Which of these 13 crystals that contain lithium has an energy of the first bright exciton of 2.752 eV, within 0.100 eV? We find out by calculating one candidate after another with HSE06+BSE in VASP. Structure relaxation was done separately, with HSE06. Known beforehand, the mean atomic mass of the candidates:

```
candidate   structure  mean atomic mass (u)
KLi7O4          P-43m                 12.64
LiTa2AgO6          R3                 57.27
LiNb2AgO6          R3                 39.66
Li6Br3N         P-3m1                 29.54
LiNbO3           P4mm                 29.57
Li6I3N          P-3m1                 43.63
LiAgB2O4          I-4                 25.05
Li6PBrO5        F-43m                 17.89
Li6NCl3         P-3m1                 16.20
Li6PIO5         F-43m                 21.50
Li2MoO4        spinel                 24.83
Li6PClO5        F-43m                 14.47
LiTaNbAgO6         R3                 48.47
```

In earlier results for crystals that contain lithium, mean atomic mass and energy of the first bright exciton mostly move in opposite directions: a higher mean atomic mass, a lower energy of the first bright exciton. That tells us where to look.

The first run, for KLi7O4, gives 4.701 eV. Too high, so we go to a higher mean atomic mass: LiNbO3 (29.57 u), which gives 3.575 eV. The last two results, on a straight line, point to a mean atomic mass of about 41.94 u. Li6I3N is closest with 43.63 u and gives 2.774 eV. That matches the target of 2.752 eV, so this crystal is the one, found after three runs.